# Searching crystals of 5 elements for a chosen band gap

The question: which of 11 crystals of 5 elements has a band gap of 1.26 eV, within 0.09 eV? The band gap is calculated with LDA in Quantum ESPRESSO 7.5, for one candidate at a time. Before these calculations, each crystal structure had been relaxed with PBE.

The mean atomic mass is already known for every candidate. It is listed below.

| candidate | mean atomic mass (u) |
|---|---|
| ZrHfNb3CN4 (Imm2) | 61.6 |
| Hf4As2BrClO4 (P1) | 86.9 |
| CsRbSnBr2Cl4 (I-4m2) | 71.0 |
| Al4Ga2InAs6P (Cm) | 60.2 |
| MgIn2Cd2SiO8 (Cm) | 45.3 |
| Ti2PdPtSiGe (Pmm2) | 83.0 |
| CaTi2PbSO5 (Amm2) | 45.5 |
| LaYScSbO6 (R3) | 49.1 |
| Si4GeSn2CO16 (C2) | 28.8 |
| ScInSiGeO7 (P1) | 33.9 |
| BaSrHfTiO6 (Pmm2) | 54.7 |

We use a rule from earlier results for crystals of 5 elements. A higher mean atomic mass usually comes with a smaller band gap. This guides the choice.

Start with ZrHfNb3CN4. The calculated band gap is 0.00 eV. A lower mean atomic mass should bring the value up. So we try ScInSiGeO7, at 33.9 u. The result is 3.00 eV. Drawing a straight line through the last two results suggests a mean atomic mass of about 50.0 u. Next is LaYScSbO6, which comes nearest with 49.1 u. It returns 2.93 eV. This is above the target. Next comes Al4Ga2InAs6P, whose mean atomic mass is higher: 60.2 u. It gives 0.73 eV. A straight line through the last two results puts the target at a mean atomic mass of about 57.5 u. Of the candidates left, BaSrHfTiO6 comes nearest, at 54.7 u, and it gave 2.41 eV. No match, then. The mean atomic mass of the wanted crystal ought to lie between 54.7 u and 60.2 u. That follows from the results and from the rule that guided the search. Yet none of the remaining candidates has a mean atomic mass in that range. The best result was for Al4Ga2InAs6P: 0.73 eV.